This search goes through 12 crystals of space group P3m1, calculating the density of each in turn with Stillinger-Weber in LAMMPS, until one reaches 7.37 g/cm³ within 0.08 g/cm³. For guidance, the known mean atomic mass of each candidate appears in the following table.

```
candidate    mean atomic mass (u)
Zn4Cd4Te7Se                 105.2
Zn6TeSe5                     76.2
Cd6TeSe3S2                   91.9
Cd3TeS2                      88.2
Zn2Hg4Te3S3                 117.7
Cd8TeSe4S3                   89.9
Cd3Te2S                     104.1
Zn3HgTe3S                   101.4
ZnCd5Se6                     91.8
Cd4Te3Se                    113.9
Cd3HgTeSe3                  112.8
Hg2TeS                      140.2
```

The choice is guided by earlier results for crystals of space group P3m1: where the mean atomic mass is higher, the density is mostly higher too.

1. With Cd8TeSe4S3 as the starting point, the result is 5.47 g/cm³.
2. Since the result falls short of the target, Zn2Hg4Te3S3 follows, with a higher mean atomic mass of 117.7 u, and yields 7.31 g/cm³.

This is the crystal that was looked for. It meets 7.37 g/cm³, and the search needed two runs.